Here the task is to find the number of layers that brings the electron affinity of GeSe (Pnma) to 3.81 eV, with a tolerance of 0.02 eV. The runs are done with rev-vdW-DF2 in VASP. The runs I have available cover 1, 2, 3 and 4 layers and nothing in between.

Starting at 2 layers, I find 3.72 eV.

This falls short of the target. To see which way the value moves, I add a run at 4 layers and get 3.89 eV.

With the target somewhere between the results at 2 layers and 4 layers, I choose 3 layers next. There I get 3.82 eV.

This is near enough to 3.81 eV, and the search is finished.